Finding the biaxial strain in its plane that gives HfSe2 (single layer) a target minimum direct gap

The task is to find the biaxial strain in its plane at which HfSe2 (single layer) has a minimum direct gap of 1.386 eV, to within 0.006 eV. The calculations use PBEsol in FLEUR MaX-R8.1. Our choice is restricted to 0, +1, +2 and +4 %, because these are the only settings at which a run can be done.

Our first calculation is at +1 %. It gives 1.417 eV.

We are above the target and need a second point to find the direction. At 0 % the result is 1.385 eV.

That is within the tolerance, and the search ends here.